Strain along [010] under uniaxial stress as a control on the maximum atomic spin moment of Li3FeN2 (Ibam)

Our target is a maximum atomic spin moment of 0.544 μB for Li3FeN2 (Ibam), within 0.005 μB. We vary the strain along [010] under uniaxial stress and calculate each setting with PBEsol in VASP 6.6.1. Here the calculation accepts only a few settings, namely -1, -0.5, 0, +0.5 and +1 %.

At 0 %, our first run yields 0.596 μB. That is too high, and one run does not show which way to go, so we try +0.5 %. It gives 0.621 μB. We fit a straight line to the last two runs and read off about -1.04 %. The run at -1 %, nearest to that, gives 0.542 μB. That meets the target: at -1 % the value is 0.542 μB.